One at a time, 12 crystals of space group P3m1 are calculated with PBE+D3(BJ) in the unnamed plane-wave code until one gives an elastic constant C11 of 71 GPa within 6 GPa. The table below lists the volume per atom of each candidate, known from earlier calculations.

```
candidate   volume per atom (Å³)
HfTaSeS3                    20.6
Al4TeSeS2                   24.3
WMoSeS3                     17.9
NbMoSe2S2                   19.1
In4TeSeS2                   29.1
PtSnS4                      20.5
Ga4TeSeS2                   24.2
TaWSeS3                     18.7
W2Mo2TeSe7                  20.3
ZrHf3P4I4                   26.2
Ti2Te3Se                    24.9
ReSeS                       17.8
```

For crystals of space group P3m1, earlier results show that a larger volume per atom mostly goes with a lower elastic constant C11. This trend guides the choice of the next candidate. We begin with W2Mo2TeSe7, obtaining 187 GPa. A larger volume per atom is needed, and In4TeSeS2 (29.1 Å³) is calculated next, returning 63 GPa. Next is Ti2Te3Se, whose volume per atom of 24.9 Å³ is smaller. Its result is 71 GPa. Since this agrees with the target of 71 GPa, the search ends with this crystal.